Candidates are calculated one after another until one has a minimum optical phonon frequency of 179 cm⁻¹, within 6 cm⁻¹. The pool holds 12 crystals that contain zinc. The method is PET-OMat-S in UPET 0.3.1.

The bulk modulus of every candidate is known from earlier calculations. It is listed below.

| candidate | structure | bulk modulus (GPa) |
|---|---|---|
| Mg3Zn3Cd2S8 | Cmm2 | 58.86 |
| ZnFeCuMo | P4mm | 155.76 |
| ZnCu6 | C2/m | 133.36 |
| ZnSn5Se5S | Pm | 18.53 |
| ZnSiN2 | R3m | 161.27 |
| ZnCd5Te4Se2 | P3m1 | 38.13 |
| ZnPbSeS | R3m | 39.45 |
| Zn2Ni3Sn2 | C2/m | 96.43 |
| Mg3ZnO4 | Pm-3m | 150.88 |
| ZnCdSe2 | R3m | 48.30 |
| HfZn2Al | P4/mmm | 102.11 |
| ZnAl3Co12 | P4/mmm | 172.76 |

Earlier results for crystals that contain zinc show a trend. Those with a higher bulk modulus mostly have a higher minimum optical phonon frequency. This guides the choice of candidate. The calculation for ZnSn5Se5S comes first. Its minimum optical phonon frequency is 29 cm⁻¹. This is below the target. The next candidate should have a higher bulk modulus. The choice is ZnSiN2 (161.27 GPa), which gives 175 cm⁻¹. With this result the search is complete after two runs. This crystal is the answer.